The question here is which biaxial strain in the (001) plane gives CaTiO3 (cubic perovskite) a minimum direct gap of 2.246 eV, within 0.004 eV, and we settled it with PBEsol calculations in FLEUR MaX-R8.1. All structures were relaxed with PBE before these calculations. The available runs are restricted to -1, 0, +1 and +2 %, and intermediate settings were not computed.

The search began at 0 %, where the value is 2.292 eV. This is too high, and since one run does not show which way to go, we made a second run at +1 %, which gives 2.248 eV. This is within the tolerance, which ends the search after two runs.